This section searches for the strain along [010] under uniaxial stress that brings the volume per atom of LuYSi2O7 (C2) to 12.68 Å³, to within 0.01 Å³, using PBEsol calculations in VASP. For this question the available settings are 0, +0.75, +1.5 and +2.25 %. No other values can be computed.

The result of the first run, at 0 %, is 12.62 Å³.

It is known that stretching a crystal usually gives it more volume. As the value obtained so far is too low, the search moves to +0.75 %, and the result there is 12.65 Å³.

The last two results, joined by a straight line, reach the target at about +1.50 %. A run at +1.5 %, the nearest setting, gives 12.68 Å³.

The result lies within the tolerance, and the search stops here.